This section searches 9 crystals that contain magnesium for a shear modulus of 23.18 GPa within 3.00 GPa, calculating one candidate at a time with PBE+D3(BJ) in SIESTA.

Values of the mean nearest-neighbour distance are available for every candidate from prior calculations. They are given in the table.

| candidate | mean nearest-neighbour distance (Å) |
|---|---|
| MgZnO2 (R-3m) | 2.121 |
| MgZn3Se4 (Pmm2) | 2.489 |
| MgZnO2 (I-42d) | 1.962 |
| Mg3Ag2S4 (P-43m) | 2.536 |
| MgSiN2 (R3m) | 1.792 |
| MgZn3Cd2O6 (C2) | 2.024 |
| MgCdCl4 (C2/m) | 2.554 |
| MgSiN2 (P3m1) | 1.793 |
| MgZnO2 (P3m1) | 1.988 |

Earlier results for crystals that contain magnesium show that those with a larger mean nearest-neighbour distance mostly have a lower shear modulus. This guides the choice of the next candidate. The first calculation, for MgSiN2 (P3m1), yields a shear modulus of 84.18 GPa. The result exceeds the target. The next candidate is therefore MgZn3Se4, whose mean nearest-neighbour distance is larger at 2.489 Å. Its result is 21.44 GPa. With this result the search among the crystals is complete, after two runs.